To answer at which strain along [0001] under uniaxial stress the transverse strain of BaAlGeH (P3m1) reaches 0.26 % within 0.02 %, runs with PBE in VASP are carried out. Within this work, runs are possible at -1.6, -0.8, +0.8 and +1.6 % and at no other settings.

A first run is made at +0.8 % and gives -0.12 %. It is known that a crystal that is stretched in one direction usually shrinks across it. With the present value too low, the next run therefore uses -0.8 %, which yields 0.12 %. Drawing a straight line through the last two results puts the target at about -1.73 %, so the next run is at -1.6 %, the nearest setting available. It gives 0.25 %. Here the tolerance is met, and the search stops after three runs in total.